The aim of this part of the work was to locate the pressure for which the minimum direct gap of MgCdSn2O4 (Pm) equals 1.083 eV within a tolerance of 0.004 eV. The calculations were carried out with LDA in GPAW. The geometries underlying these results were relaxed with PBE+D3(BJ) in a preceding step. Since runs are possible only at 0, 4, 8 and 12 GPa, the answer is restricted to these values.

The search started from 0 GPa, which gives a value of 1.142 eV.
With the first run at the edge of the range giving too high a value, the search could continue in one direction only, and the run at 8 GPa then gave 1.084 eV.
The result is thus within the tolerance, and the search concluded after two runs in total.